### Finding the pressure that gives H5C5N3O (P-1) the wanted band gap

Using mBJ in VASP, we look for the pressure at which the band gap of H5C5N3O (P-1) equals 3.360 eV to within 0.040 eV. The crystal structures had been relaxed with r2SCAN+D3(BJ) before these calculations. Keep in mind that calculations are available only at 0, 2, 4, 6 and 8 GPa, so the answer has to be one of these settings.

At 0 GPa, the first calculation yields 3.616 eV. Result of the first run, at an extreme setting: too high. Settings on one side are therefore excluded, and 2 GPa is run next. It gives 3.339 eV. The target is met within the tolerance, and the search is complete. For the record, interpolation between the runs places exactly 3.360 eV near 1.85 GPa.